**Crystals of space group I-42d with a specified minimum direct gap**

Which of the 10 crystals of space group I-42d has a minimum direct gap of 2.28 eV, to within 0.10 eV? Calculations with PBE in SIESTA answer this, taking one candidate at a time.

Known volume per atom of the candidates (earlier calculations):

```
candidate  volume per atom (Å³)
Zn2SiO4                    11.8
Y2CdS4                     24.1
La2CdS4                    23.6
LiPN2                       9.7
AlAgS2                     21.8
Sc2CdS4                    21.0
AlAgTe2                    31.5
NaPN2                      11.2
ScInN2                     15.5
CO2                         7.8
```

Among crystals of space group I-42d, a larger volume per atom has in earlier results mostly gone with a smaller minimum direct gap. The choice of candidates follows this rule.

Calculation begins with CO2, which gives 7.94 eV.

Too high. Next: AlAgTe2, with a larger volume per atom (31.5 Å³). Result: 1.16 eV.

The value is below the target, which calls for a smaller volume per atom. Y2CdS4, at 24.1 Å³, gives 1.68 eV.

A straight line through the last two results puts the target at a volume per atom of about 15.6 Å³. Of the crystals left, ScInN2 comes nearest, with 15.5 Å³, and gives 2.34 eV.

This is the crystal sought. The search is complete after four runs.